**Finding the pressure at which Si5Ge (Imm2) has the lattice parameter b we want**

Here is the question. At which pressure does the lattice parameter b of Si5Ge (Imm2) reach 11.440 Å, within 0.010 Å? We answer it with PBEsol calculations in VASP. Nothing between the listed points is computed. The available settings are 0, 2, 4, 6 and 8 GPa.

First try: 0 GPa. That gives 11.600 Å. Right now we are too high. From physics, pressure usually shortens the lattice parameters. So the next run should use 4 GPa. That run gives 11.443 Å. This meets the target 11.440 Å within the tolerance. No more runs are needed.